**Screening crystals that contain indium for a target mean nearest-neighbour distance**

We sought, among 11 crystals that contain indium, a crystal with a mean nearest-neighbour distance of 2.599 Å to within 0.030 Å. Candidates were calculated one after another with mBEEF using VASP.

The mean atomic mass of each candidate is already known and is listed below.

<table>
<tr><th>candidate</th><th>mean atomic mass (u)</th></tr>
<tr><td>InAsF6 (R-3)</td><td>38</td></tr>
<tr><td>In7Pd3 (Im-3m)</td><td>112</td></tr>
<tr><td>LaYIn2O6 (P4/mmm)</td><td>55</td></tr>
<tr><td>AlIn3N4 (P-43m)</td><td>53</td></tr>
<tr><td>HfInIrRu (F-43m)</td><td>147</td></tr>
<tr><td>InAg7 (Fm-3m)</td><td>109</td></tr>
<tr><td>LaInSe3 (Pnma)</td><td>98</td></tr>
<tr><td>In2Au2Sn (P-3m1)</td><td>148</td></tr>
<tr><td>InAu2 (I4/mmm)</td><td>170</td></tr>
<tr><td>Nb6AlIn (Pm-3)</td><td>87</td></tr>
<tr><td>InAgO2 (R-3m)</td><td>64</td></tr>
</table>

Earlier results for crystals that contain indium show that those with a higher mean atomic mass mostly have a larger mean nearest-neighbour distance. This trend was used to guide the choice among the candidates. The calculation for InAg7, taken first, gives 2.936 Å. With the value above the target, the search moved to InAgO2, a crystal with a lower mean atomic mass (64 u), which gives 2.111 Å. Linear estimation from the two most recent results points to a mean atomic mass of about 91 u. Among the remaining crystals, Nb6AlIn, with 87 u, is closest and gave 2.610 Å. The result lies within the tolerance, and this crystal is therefore the one sought.